# How the strain along [1-100] under uniaxial stress sets the volume per atom of Ge3N4 (P31c)

At what strain along [1-100] under uniaxial stress does the volume per atom of Ge3N4 (P31c) reach 12.358 Å³, to within 0.006 Å³? Calculations with PBEsol in VASP answer the question. The choice is limited, as the calculations can be carried out only at -2.25, -1.5, -0.75 and 0 %.

We begin at −2.25 %, which yields 12.312 Å³.

At this point the value is too low. It is well established that stretching a crystal usually gives it more volume, so −0.75 % is the sensible next step. It gives 12.397 Å³.

Drawing a straight line through the two most recent results puts the target near −1.44 %. We run at −1.5 %, the closest setting on offer, and get 12.358 Å³.

That is within the tolerance, so the search stops here.